A target band gap among crystals that contain sulfur

Below, 15 crystals that contain sulfur are examined one at a time until one has a band gap within 0.070 eV of 4.054 eV. Each band gap is calculated with HSE06@PBE in GPAW. All crystal structures were first relaxed with r2SCAN, and the calculations were then done on those structures.

The mean atomic mass of each candidate is already known and is listed below.

```
candidate          mean atomic mass (u)
ZrHfS4 (Cmmm)                      66.3
InAgS2 (P-4m2)                     71.7
ZnCd3Se2S2 (P3m1)                  78.1
Ba2SO (P4/mmm)                     80.7
Mg4Te3S (Cm)                       64.0
ZnAg2SnS4 (I-42m)                  66.0
Li6ZnS4 (P6_3mc)                   21.4
NbTlS3 (Pnma)                      78.7
LaSO (Cmce)                        62.3
Zn2CdHg2PbS6 (P1)                  87.0
Cd5HgSeS5 (Cm)                     83.5
NaAgGeS3 (P2_1)                    49.9
MgZn7Se2S6 (P3m1)                  52.0
MgCdS2 (R-3m)                      50.2
Cd6Te4SeS (C222)                  108.0
```

The choice is guided by what earlier results show for crystals that contain sulfur: where the mean atomic mass is higher, the band gap is mostly smaller.

The search begins with ZnAg2SnS4, and the result is 1.302 eV. Too low. Moving to a lower mean atomic mass, the search takes Li6ZnS4, at 21.4 u, which returns 4.055 eV. So this is the crystal that was looked for, and no further candidates need to be checked.